At which biaxial strain in the (001) plane the strain normal to the plane of TaNbN2 (C2/m) reaches 1.9 %, within 0.2 %, is determined below by a series of MACE-MPA-0 calculations in MACE. The available runs are restricted to the settings -3, -1.5, +1.5 and +3 %.

Starting at -1.5 %, the calculation returns 1.2 %. It is known that a crystal that is stretched in a plane usually gets thinner across it. With the present value too low, the appropriate next setting is -3 %, and it gives 2.4 %. The results for -3 % and -1.5 % enclose the target of 1.9 %, but both miss it by more than the tolerance, and no other setting lies between them. The best available result is 2.4 %, for -3 %. A linear estimate puts the target at about -2.4 %.